We search for the strain along [111] under uniaxial stress at which the transverse strain of CsMgF3 (cubic perovskite) reaches -0.21 % within 0.05 %, using MACE-MPA-0 calculations in MACE 0.3.16. The available settings are limited to -3, -1.5, +1.5 and +3 %.

At -3 %, the first calculation yields 0.57 %. The current value is too high. Since a crystal that is stretched in one direction usually shrinks across it, the next run uses -1.5 % and gives 0.27 %.

A linear estimate from the last two runs places the target near +0.9 %. We run the closest available setting, +1.5 %, and obtain -0.24 %. The result meets the target of -0.21 % within the tolerance, so the search stops after three runs.